## Finding the pressure that gives LiTaO3 (R-3c) a chosen lattice parameter c

This example asks at which pressure the lattice parameter c of LiTaO3 (R-3c) equals 13.287 Å, to within 0.020 Å. We answer it by calculations in Quantum ESPRESSO 7.5 with PBEsol. Calculations are available only at the following settings: 0, 4, 8, 12 and 16 GPa.

Our starting point is 0 GPa, which gives 13.668 Å. The value so far is too high. Since pressure usually shortens the lattice parameters, the next setting should lie on the side this indicates, so we try 8 GPa. It gives 13.468 Å. A straight line through the last two runs reaches the target at about 15.2 GPa. The nearest available setting is 16 GPa, which gives 13.281 Å. That is close enough to 13.287 Å, and the search stops after three runs.